Among 12 crystals that contain caesium, which one has a band gap of 2.998 eV to within 0.100 eV? We calculate the band gap with PBEsol in VASP 6.6.1, taking one candidate at a time. The table below lists the formation energy of each candidate, as known from earlier calculations.

```json
[
  {"candidate": "CsAuO", "structure": "Cmcm", "formation energy (eV/atom)": -0.8446},
  {"candidate": "Cs2TeSe4", "structure": "C2/m", "formation energy (eV/atom)": -0.6491},
  {"candidate": "Cs3RbI4", "structure": "Pm-3m", "formation energy (eV/atom)": -1.6792},
  {"candidate": "Cs2PtC2", "structure": "P-3m1", "formation energy (eV/atom)": -0.0514},
  {"candidate": "Cs4Cl3F", "structure": "Pm-3m", "formation energy (eV/atom)": -2.1200},
  {"candidate": "CsMgBr3", "structure": "P6_3/mmc", "formation energy (eV/atom)": -1.8099},
  {"candidate": "Cs3Bi2Cl9", "structure": "P321", "formation energy (eV/atom)": -1.5329},
  {"candidate": "Cs2FeAgCl6", "structure": "P4/mmm", "formation energy (eV/atom)": -1.2514},
  {"candidate": "CsRb3Cl4", "structure": "Im-3m", "formation energy (eV/atom)": -1.9500},
  {"candidate": "CsInBrCl", "structure": "P4mm", "formation energy (eV/atom)": -1.3096},
  {"candidate": "Cs2Pt3S4", "structure": "Fmmm", "formation energy (eV/atom)": -0.7823},
  {"candidate": "Cs2SnBr2Cl4", "structure": "I4/mmm", "formation energy (eV/atom)": -1.5310}
]
```

Among crystals that contain caesium, a higher formation energy mostly goes with a smaller band gap, as earlier results show. This tells us which candidates to try first.

Our first calculation is for Cs2TeSe4, and the result is 0.831 eV. To raise the value, the next candidate is Cs2SnBr2Cl4, with a lower formation energy, namely -1.5310 eV/atom. Its result is 1.960 eV. This is too low, so the next candidate should have a lower formation energy. We take CsRb3Cl4, with a formation energy of -1.9500 eV/atom, and obtain 4.915 eV. Drawing a straight line through the last two results, we expect the target near a formation energy of -1.6782 eV/atom. The closest remaining candidate is Cs3RbI4 (-1.6792 eV/atom), which yields 3.812 eV. A straight line through the last two results puts the target at a formation energy of about -1.4794 eV/atom. Of the candidates left, Cs3Bi2Cl9 comes nearest, at -1.5329 eV/atom, and it gives 2.999 eV. This is close enough to the target of 2.998 eV, so this is the crystal we set out to find.